Calculations with SevenNet-0 in SevenNet 0.13.0 determine at which biaxial strain in the (0001) plane the density of Ca3Ag3SbAsP (P-6) reaches 5.49 g/cm³, to within 0.01 g/cm³. Calculations are available only at -1, -0.5, 0, +0.5 and +1 %.

At 0 %, the first run yields 5.54 g/cm³.

It is known that stretching a crystal usually lowers its density. The value so far is too high, so the search continues with +1 %, which yields 5.48 g/cm³.

That result meets the target of 5.49 g/cm³ within the tolerance. The search stops after two runs.